Selecting one of the films that contain germanium by its ionisation energy

Aim: to find which of 10 films that contain germanium has an ionisation energy of 5.686 eV, within 0.100 eV. The ionisation energy is calculated with HSE06 in the unnamed code, one candidate at a time.

Earlier calculations give the following values of mean nearest-neighbour distance for the candidates.

| candidate | crystal structure | film | mean nearest-neighbour distance (Å) |
|---|---|---|---|
| GeSn4Te5(100) | I4 | 19.7 Å | 2.9078 |
| MgAg2GeTe4(100) | I-42m | 9.5 Å | 2.6307 |
| CuGe2As3(010) | Cc | 11.9 Å | 2.3672 |
| In2GeTe(110) | I-42d | 4.5 Å | 2.6845 |
| Ag2GeTeS2(010) | Imm2 | 17.8 Å | 2.3773 |
| Cu2GeSe2S(100) | Cmc2_1 | 17.3 Å | 2.3011 |
| ZnGeO3(100) | Pnma | 7.6 Å | 1.8557 |
| SrCoGe2O6(001) | C2/c | 10.5 Å | 1.8378 |
| SrGeF6(110) | Fm-3m | 14.9 Å | 1.8682 |
| GeN2(001) | Pa-3 | 9.4 Å | 1.6128 |

The choice is guided by earlier results for films that contain germanium: in most of them, a larger mean nearest-neighbour distance is accompanied by a lower ionisation energy.

1. The calculation of SrCoGe2O6(001), as first candidate, yields 6.216 eV.
2. This is too high, so a crystal with a larger mean nearest-neighbour distance is taken next: SrGeF6(110), with 1.8682 Å. It gives 9.509 eV.
3. Against the rule of thumb, SrGeF6(110) lies further from the target than before. The mean nearest-neighbour distance evidently does not decide the matter alone, and the search goes on. Since the value lies above the target, GeSn4Te5(100) is chosen for its larger mean nearest-neighbour distance of 2.9078 Å. Its result is 4.583 eV.
4. Joining the two latest results by a straight line places the target near a mean nearest-neighbour distance of 2.6750 Å. In2GeTe(110), with 2.6845 Å, is the nearest remaining candidate and yields 5.301 eV.
5. Linear estimate from the last two results: a mean nearest-neighbour distance of about 2.5648 Å. The closest candidate left is MgAg2GeTe4(100), at 2.6307 Å, which gives 5.661 eV.

This crystal is therefore the one sought, and no further candidates are examined.